Among 13 crystals of space group P1, one with a band gap of 2.4 eV is sought. The tolerance is 0.1 eV. Candidates are calculated one after another with r2SCAN in VASP.

The following table gives the mean atomic mass of each candidate, known beforehand.

```
candidate       mean atomic mass (u)
CdHg4Te4Se                     150.4
Nb2SbAsO8                       42.5
WMoS3O                          65.3
ZnCu2SiSe3S                     61.2
W2MoTeO12                       49.0
Ba4Se3S5                        78.9
Pt8SeS7                        116.5
NaLiLa2Hf4O12                   60.7
Al3InAs2P2                      50.9
ZnCd2HgS4                       77.4
Zn4SiGe3N8                      38.7
Al5Ga3In4As6P6                  59.9
MgZn3Si2Ge2N8                   33.4
```

For crystals of space group P1, earlier results link mean atomic mass and band gap. A higher value of one mostly comes with a lower value of the other. The choice of candidates follows this.

MgZn3Si2Ge2N8 is calculated first. It gives 3.3 eV. The value is above the target. The next candidate should have a higher mean atomic mass. Al5Ga3In4As6P6 has 59.9 u, and it gives 1.1 eV. A straight line through the last two results puts the target at a mean atomic mass of about 44.2 u. Among the remaining candidates, Nb2SbAsO8 comes nearest, at 42.5 u. It gives 2.0 eV. By a straight line through the last two points, the target lies near a mean atomic mass of 34.8 u. Of the candidates left, Zn4SiGe3N8 is closest, with 38.7 u. It yields 2.4 eV. The result matches the target of 2.4 eV within the tolerance. The search ends with this crystal.